Question: at which pressure does the band gap of K2TeOF4 (Cmcm) reach 5.37 eV, within 0.01 eV? Answered with r2SCAN calculations in GPAW 26.7.0. Calculations can be done at 0, 1.5, 3 and 4.5 GPa only.

Initial setting 0 GPa gives 5.45 eV. First run at an extreme setting: the value is too high. All remaining settings lie on one side of it. Next is 3 GPa, with a result of 5.30 eV. Drawing a straight line through the last two results gives about 1.6 GPa. 1.5 GPa is the nearest setting and yields 5.37 eV. That lies close enough to the target of 5.37 eV, and the search stops here after three runs.